This section looks for an electron affinity of 4.040 eV, to within 0.010 eV, among 8 sheets that contain molybdenum. The electron affinity of each candidate is computed separately with SCAN in VASP. The crystal structures were relaxed beforehand with LDA. The table below lists the band gap of each candidate from earlier calculations.

| candidate | band gap (eV) |
|---|---|
| WMo3Se2S6 | 1.92 |
| WMoSe3S | 1.83 |
| W3MoSe2S6 | 1.94 |
| WMoSeS3 | 1.91 |
| WMoSe4 | 1.71 |
| WMoS4 | 1.98 |
| Mo2SeS3 | 1.93 |
| WMoTe4 | 1.32 |

Earlier results for sheets that contain molybdenum show that those with a larger band gap mostly have a larger electron affinity. This trend guides the choice of candidates.

Starting with WMoSe3S, the result is 3.666 eV.

The value is too low, so we turn to WMoS4, whose band gap is larger at 1.98 eV. Its result is 4.035 eV.

With a result inside the tolerance, this is the crystal sought, found after two runs.